### Finding the pressure that gives AlB3N4 (P-6m2) a wanted mean nearest-neighbour distance

At which pressure does AlB3N4 (P-6m2) have a mean nearest-neighbour distance of 1.552 Å, within 0.001 Å? We answer this question with PBE+D3(BJ) calculations in VASP. Our runs are limited to the settings 0, 2, 4, 6 and 8 GPa.

We start at 0 GPa and obtain 1.563 Å. So far the result is too high. We know that pressure usually brings the atoms closer together. This points to 4 GPa, which yields 1.557 Å. Drawing a straight line through the last two results, we place the target at about 7.3 GPa. At 8 GPa, the nearest setting we can use, the result is 1.552 Å. This meets the target of 1.552 Å within the tolerance, and the search finishes after three runs.